The strain along [100] under uniaxial stress is varied until the maximum zone-centre phonon frequency without LO shift of GaInO3 (Cmc2_1), calculated with HSE06+D3(BJ) in the unnamed plane-wave code, lies within 0.8 cm⁻¹ of 738.3 cm⁻¹. The choice is limited to -1.5, -0.75, 0, +0.75 and +1.5 %, since runs are possible only there.

A first run at -0.75 % yields 746.3 cm⁻¹. A second run is needed to find the direction, as the value is too high. At -1.5 % it gives 750.1 cm⁻¹.

By a straight line through the last two points the target lies at about +0.83 %. The run at +0.75 %, nearest to it, gives 738.5 cm⁻¹. This is within the tolerance, so the search ends after three runs.